The question is which of 8 crystals of space group P6/mmm has a linear thermal expansion coefficient at 300 K within 0.20 ×10⁻⁶/K of 5.78 ×10⁻⁶/K. PBEsol calculations in VASP are done for one candidate at a time.

For each candidate, the formation energy is already known from earlier calculations and is shown in the table.

```
candidate,formation energy (eV/atom)
ZrB2,-1.0820
ScB2,-0.8864
VB2,-0.7966
CaCu5,-0.1047
Hf3AlB8,-0.7842
HfAl3B8,-0.2462
TiB2,-1.1251
HfB2,-1.0948
```

Earlier results for crystals of space group P6/mmm show that those with a higher formation energy mostly have a larger linear thermal expansion coefficient at 300 K. This was used to guide the choice.

The search begins with HfAl3B8, which gives 8.74 ×10⁻⁶/K. The value exceeds the target. Next is Hf3AlB8, whose formation energy is lower, at -0.7842 eV/atom. The result is 5.83 ×10⁻⁶/K. Since the result agrees with 5.78 ×10⁻⁶/K, this crystal is the one that was looked for.